Searching crystals that contain aluminium for a target minimum direct gap

For 13 crystals that contain aluminium, the question is which one has a minimum direct gap of 0.6 eV, give or take 0.1 eV. The minimum direct gap of each candidate is calculated in turn with PBE in ABINIT 10.8.3. The geometries come from an earlier relaxation with PBEsol. Known values of mean atomic mass for all candidates are listed here.

| candidate | mean atomic mass (u) |
|---|---|
| Al5GaSb6 (P3m1) | 77.9 |
| Ca2TaAlO6 (P4/mmm) | 38.4 |
| ScAlIn2O6 (R3) | 39.8 |
| ScAlO3 (R3c) | 24.0 |
| AlGa2Sb3 (P3m1) | 88.6 |
| GaAlN2 (P3m1) | 31.2 |
| AlAgS2 (I-42d) | 49.7 |
| Al2O3 (R3m) | 20.4 |
| ScZnAlO4 (R3m) | 28.8 |
| ScAlB2N4 (R3m) | 18.7 |
| AlBPN (R3m) | 20.7 |
| GaAlP2 (R3m) | 39.7 |
| AlAgAs2P2 (C2) | 57.8 |

Guided by earlier results for crystals that contain aluminium, the search assumes that a higher mean atomic mass mostly means a smaller minimum direct gap. For AlAgAs2P2, the first candidate, the result is 1.2 eV. Since the value is above the target, a candidate with a higher mean atomic mass is chosen: Al5GaSb6, at 77.9 u. Its result is 0.6 eV. That makes it the crystal sought, and the search stops after two runs.